For HfTiNb2N4 (Pmm2), the biaxial strain in the (001) plane is to be found at which the strain normal to the plane comes to -1.35 % ± 0.10 %. Each setting is calculated with PET-MAD-S 1.6 in UPET 0.3.1. The possible settings for a run are limited to -1.5, -0.75, +0.75 and +1.5 %, so the answer has to be found among these values.

The first run, at -0.75 %, gives 0.68 %. The value so far is too high. Since a crystal that is stretched in a plane usually gets thinner across it, the next run moves to +0.75 %, which gives -0.66 %.

Assuming a straight-line dependence through the last two runs, the target would be met at about +1.52 %. At +1.5 %, the nearest available setting, the result is -1.30 %. With this the target of -1.35 % is met within the tolerance, and the search is complete.